Screening crystals of four elements for a wanted density

Which of 9 crystals of four elements has a density of 4.21 g/cm³, within 0.30 g/cm³? To answer this, candidates are calculated one after another with PET-MAD-S 1.6 in UPET 0.3.1.

For every candidate, the mean atomic mass is known beforehand, as shown below.

```
candidate    structure  mean atomic mass (u)
ZrHf3In6Au6      I-42m                156.09
CoNiRuGe6         P3m1                 72.72
Hf2TiTaN4        I-4m2                 80.23
TiNbAl5W        P4/mmm                 57.44
Hf2TiWSi8         C222                 67.78
Ga2In3Sb2P3         Cm                 82.03
HfNi6Si3Ge3      P-6m2                 64.06
TaPb2SbO6        Fm-3m                 81.31
Sr2CaMgF8       I4/mmm                 32.63
```

Among crystals of four elements, a higher mean atomic mass has mostly come with a higher density in earlier results. The search used this to decide which candidate to try.

For the first candidate, ZrHf3In6Au6, the result is 13.14 g/cm³.

Too high, so a crystal with a lower mean atomic mass is tried: HfNi6Si3Ge3, at 64.06 u, which gives 8.46 g/cm³.

The result is above the target, so we choose a crystal with a lower mean atomic mass, namely Sr2CaMgF8 (32.63 u). It gives 3.90 g/cm³.

Since the value is too low, the next candidate is TiNbAl5W, with a higher mean atomic mass of 57.44 u. Its result is 5.98 g/cm³.

From the results so far and the rule that guided the search, the wanted crystal should have a mean atomic mass between 32.63 u and 57.44 u. None of the untried candidates lies in this range. The closest result was that of Sr2CaMgF8, with 3.90 g/cm³.